Solution: choosing the share of Si replaced by Ge that gives FeSi (P2_13) its wanted maximum lasting d-shell moment

Sought is the share of Si replaced by Ge that brings the maximum lasting d-shell moment of FeSi (P2_13) to 0.28 μB, to within 0.02 μB, as calculated with PBEsol+DMFT in w2dynamics. The crystal structures were relaxed beforehand with another method, r2SCAN. The calculations assume a paramagnet at 600 K. Results can be obtained for 0, 12.5, 50, 75 and 100 %, and for no other settings.

Run one is made at 100 % and gives 0.86 μB.

Result of the first run: too high, at an extreme setting. That leaves the settings on one side only. Next: 75 %, which gives 0.68 μB.

By a linear estimate from the last two runs, the target lies near 19 %. The closest setting available, 12.5 %, gives 0.34 μB.

From the last two runs, a linear estimate gives about 1 %. Of the settings available, 0 % is nearest: 0.29 μB.

The search therefore ends here, after four runs, with a result close enough to 0.28 μB.